HfO2 (P4_2/nmc): finding the right biaxial strain in the (100) plane for a target in-plane stress

Take HfO2 (P4_2/nmc). Which biaxial strain in the (100) plane gives it an in-plane stress of 4.11 GPa, to within 0.70 GPa? We'll find out by running PBEsol in CP2K. The choices are -2.4, -1.2, +1.2 and +2.4 %. Those are the only settings we can run.

The first run is at -1.2 %, and it gives -3.81 GPa. The last value was too low. We know more stretching needs more tensile stress. That tells us the side to search. +2.4 % is next, and it gives 5.93 GPa. A linear estimate from the last two runs says about +1.7 %. Closest available is +1.2 %. It gives 3.69 GPa. That is close enough to 4.11 GPa. The search is done after three runs.